## Screening films that contain tin for a target surface energy

Aim: among 15 films that contain tin, find one with a surface energy of 0.80 J/m², within 0.05 J/m². Candidates are calculated one by one with SevenNet-0 in SevenNet 0.13.0. Each candidate's mean nearest-neighbour distance, taken from earlier calculations:

| candidate | crystal structure | film | mean nearest-neighbour distance (Å) |
|---|---|---|---|
| Zn2GeSnAs4(100) | I-4 | 11.5 Å | 2.492 |
| SnP(001) | rock salt | 22.4 Å | 2.728 |
| SnS2(001) | Fd-3m | 5.3 Å | 2.497 |
| GeSn2Te2Se(010) | P2_1/m | 6.5 Å | 2.783 |
| MgSnN2(11-20) | P-6m2 | 7.5 Å | 2.118 |
| Fe3Sn(0001) | P6_3/mmc | 8.5 Å | 2.520 |
| Ni3Sn(0001) | P6_3/mmc | 6.3 Å | 2.525 |
| HfSn3O8(010) | Cmmm | 3.4 Å | 2.052 |
| SnO2(100) | rutile | 7.1 Å | 2.051 |
| AlAu2Sn(11-20) | P-6m2 | 8.2 Å | 2.653 |
| Mg2SiSnN4(100) | I-4 | 4.7 Å | 1.896 |
| SnF2(001) | P4_12_12 | 6.3 Å | 2.205 |
| NiCu2Sn(010) | P2_1/m | 6.4 Å | 2.552 |
| Si3GeSnC3(11-20) | R3m | 6.7 Å | 1.956 |
| MgSnSb2(11-20) | R3m | 9.3 Å | 2.803 |

Earlier results for films that contain tin show that a larger mean nearest-neighbour distance mostly goes with a lower surface energy, which guides the choice. The search starts with Mg2SiSnN4(100), which gives 1.51 J/m². The result is too high. Next comes Zn2GeSnAs4(100), whose mean nearest-neighbour distance is larger (2.492 Å). It gives 0.53 J/m². The result is too low. Next comes SnF2(001), whose mean nearest-neighbour distance is smaller (2.205 Å). It gives 0.30 J/m². SnF2(001) breaks the rule of thumb and moves away from the target. Since mean nearest-neighbour distance is not all that counts, the search goes on. Since the result falls short of the target, the next candidate is chosen with a smaller mean nearest-neighbour distance. This is Si3GeSnC3(11-20), with a mean nearest-neighbour distance of 1.956 Å, and its calculation yields 0.81 J/m². That matches the target of 0.80 J/m², so this is the crystal sought, found after four runs.